At which pressure does the lattice parameter c of GaB3P2N2 (Amm2) reach 8.7758 Å, within 0.0030 Å? Calculations with PBEsol in VASP 6.6.1 answer this. Calculations are available only at 0, 1.5, 3 and 4.5 GPa.

A first calculation at 0 GPa yields 8.8175 Å.
So far the value was too high. The search moved to 3 GPa because pressure usually shortens the lattice parameters. This run gave 8.7775 Å.
This is close enough to the target. The search took two runs in all.